Target electron affinity for YScInN3 (P3m1): search over thickness of a film with (11-20) faces

The aim is to find the thickness of a film with (11-20) faces at which the electron affinity of YScInN3 (P3m1) reaches 3.141 eV, within 0.020 eV. This is determined by calculations with PBE in Quantum ESPRESSO. Calculations are available only at the following settings: 5, 6.7, 8.4 and 10.1 Å.

Run 1 is made at 10.1 Å and gives 2.665 eV.

The first run used the extreme setting at one end of the available range, and its value was already too low. Only settings on one side of it could therefore raise the value, and the next run used 8.4 Å, which gave 2.794 eV.

Moving further in the same direction, the next run at 5 Å gives 3.136 eV, since the last step was not sufficient.

This is within the tolerance, and the search was stopped after three runs.